# Selection of a crystal by formation energy from crystals of four elements

Calculations with PBEsol in GPAW are made for one candidate at a time, to find which of 10 crystals of four elements has a formation energy of -1.6954 eV/atom within 0.0600 eV/atom.

The mean nearest-neighbour distance of each candidate is known from earlier calculations and is listed below.

| candidate | structure | mean nearest-neighbour distance (Å) |
|---|---|---|
| BaZrB2O6 | R-3 | 1.5868 |
| Hf3TiAlSi3 | Pm | 2.5537 |
| TiFe2BiO6 | R3 | 1.9871 |
| Mn3Al5CdCu3 | P4mm | 2.5775 |
| MgCd2SeS2 | I-4m2 | 2.5062 |
| Al2In3As2P3 | Cm | 2.4427 |
| TiCrCN | Pmmm | 2.0648 |
| Zr3Co3SiGe2 | P-6 | 2.5165 |
| In5CuAgSn | P4mm | 2.9641 |
| CdSn2Pb3S6 | Cmmm | 2.7797 |

Earlier results for crystals of four elements indicate that a larger mean nearest-neighbour distance mostly comes with a higher formation energy, and the candidates are chosen with this in mind.

For CdSn2Pb3S6, taken first, the formation energy is found to be -0.5092 eV/atom. This is too high, so a crystal with a smaller mean nearest-neighbour distance is taken next: Al2In3As2P3, with 2.4427 Å. It gives -0.3268 eV/atom. For Al2In3As2P3, the value departs from the target against expectation. Evidently more than the mean nearest-neighbour distance matters, and further candidates are calculated. Since the target has been exceeded, TiFe2BiO6 is chosen for its smaller mean nearest-neighbour distance of 1.9871 Å, and it gives -1.6575 eV/atom. This crystal is therefore the one sought, and the search is ended.